I search for the pressure that brings the lattice parameter c of TaPtS4 (P2/m) to 5.962 Å ± 0.002 Å, calculating with r2SCAN+D3(BJ) in VASP 6.6.1. Runs are available at 0, 0.5, 1 and 2 GPa and at no other settings.

Starting at 0 GPa, I get 6.001 Å.

The value so far is too high. Since pressure usually shortens the lattice parameters, I moved to 0.5 GPa, which gives 5.991 Å.

Fitting a straight line to the last two runs, I expect the target near 1.95 GPa. The run at 2 GPa, the nearest option, gives 5.963 Å.

The value is close enough to 5.962 Å, so I end the search after three runs.